Selecting among crystals that contain phosphorus by Debye temperature

Which of 12 crystals that contain phosphorus has a Debye temperature of 403 K, within 8 K? The candidates were calculated one at a time with PET-OMAD-S in UPET 0.3.1 to answer this. Each candidate's mean atomic mass, available before the search, appears in the table below.

```
candidate    structure  mean atomic mass (u)
Cs2AuPCl6       P4/mmm                 70.65
Al2InAs2P        I-4m2                 58.27
In2AsP            Ima2                 83.88
TaNbSbPS2           Cm                 81.78
Ga2In4Sb3P3       P3m1                 88.08
TaNbWP3             Cm                 91.77
InB3P4           P-43m                 33.89
Ca2As5P             Cm                 60.72
Al5Ga3As4P4         Cm                 47.98
AlIn4As3P2          C2                 77.30
Al5GaInAs6P         Cm                 57.14
AlGaSbP           Pmm2                 62.36
```

Among crystals that contain phosphorus, a higher mean atomic mass has mostly gone along with a lower Debye temperature in earlier results, which served as a guide in this search.

1. Starting with AlIn4As3P2, the calculation yields 270 K.
2. Since the result lies below the target, the next candidate has a lower mean atomic mass. It is Al5GaInAs6P, at 57.14 u, and it gives 339 K.
3. A linear estimate from the two latest results places the target near a mean atomic mass of 38.44 u, so InB3P4, whose mean atomic mass of 33.89 u is the closest among those remaining, is next. It gives 580 K.
4. A linear estimate based on the last two results suggests a mean atomic mass of about 50.97 u. The nearest remaining candidate is Al5Ga3As4P4, at 47.98 u, with a result of 362 K.

Taken together, the results so far and the rule guiding the search place the sought crystal at a mean atomic mass between 33.89 u and 47.98 u. None of the untried candidates falls in that interval, so the search ends here without a match. The nearest result was that of Al5Ga3As4P4, at 362 K.